We look for the pressure at which the mean nearest-neighbour distance of ZnPb3S4 (R-3m) reaches 2.793 Å within 0.001 Å, and answer this with PBEsol calculations in VASP 6.6.1. Only the settings 0, 0.5, 1 and 2 GPa are open to calculation.

The search begins at 0 GPa, where the result is 2.807 Å. So far the result is too high, and pressure usually brings the atoms closer together. The search therefore continues with 1 GPa and obtains 2.793 Å. This is close enough to the target of 2.793 Å, which ends the search after two runs.